The aim here is to find the pressure at which the mean nearest-neighbour distance of GdZn (CsCl type) reaches 3.089 Å within 0.002 Å, using r2SCAN calculations in VASP. Runs are available at 0, 0.5, 1 and 1.5 GPa and at no other settings, which means the setting in question can only be one of these.

The initial run is made at 0 GPa and gives 3.103 Å. It is known that pressure usually brings the atoms closer together. With the current value too high, this pointed the search toward 1 GPa, and the run there gave 3.086 Å. The target now lies between the results at 0 GPa and 1 GPa, so the next run is made at 0.5 GPa, between the two, and gives 3.094 Å. Here the search stops short of success: the target 3.089 Å lies between the results for 0.5 GPa and 1 GPa, with no setting in between, and neither result is within the tolerance. The closer one is 1 GPa, at 3.086 Å, and linear interpolation suggests about 0.81 GPa.